Among 12 crystals that contain silver, we looked for one with an effective hole mass of 0.543 mₑ, within 0.050 mₑ. The effective hole mass was calculated with r2SCAN+rVV10 in VASP 6.6.1, candidate by candidate.

Earlier work had computed the band gap for all candidates. The values follow.

```json
[
  {"candidate": "CsKScAgCl6", "structure": "F-43m", "band gap (eV)": 3.526},
  {"candidate": "Ag2ReCl6", "structure": "R-3", "band gap (eV)": 1.300},
  {"candidate": "ScAgS2", "structure": "P-42_1m", "band gap (eV)": 0.943},
  {"candidate": "ScAgI4", "structure": "P2/m", "band gap (eV)": 1.116},
  {"candidate": "TaAgO3", "structure": "R-3c", "band gap (eV)": 2.200},
  {"candidate": "CaAg2S2", "structure": "P-3m1", "band gap (eV)": 1.240},
  {"candidate": "YScAg2S4", "structure": "Cmm2", "band gap (eV)": 1.245},
  {"candidate": "AgBiP2Se6", "structure": "R-3", "band gap (eV)": 1.633},
  {"candidate": "Ag2WSe4", "structure": "I-42m", "band gap (eV)": 1.163},
  {"candidate": "CsKAgSbCl6", "structure": "F-43m", "band gap (eV)": 1.513},
  {"candidate": "LiAgCl2", "structure": "R-3m", "band gap (eV)": 3.060},
  {"candidate": "CsKLaAgCl6", "structure": "F-43m", "band gap (eV)": 3.846}
]
```

Earlier results for crystals that contain silver showed a pattern. Those with a larger band gap mostly had a larger effective hole mass. This guided the choice. The search began with TaAgO3, which gave 1.792 mₑ. The result was above the target. We chose ScAgS2, whose band gap was smaller at 0.943 eV. It gave 0.575 mₑ. This was the crystal we were looking for. The search stopped.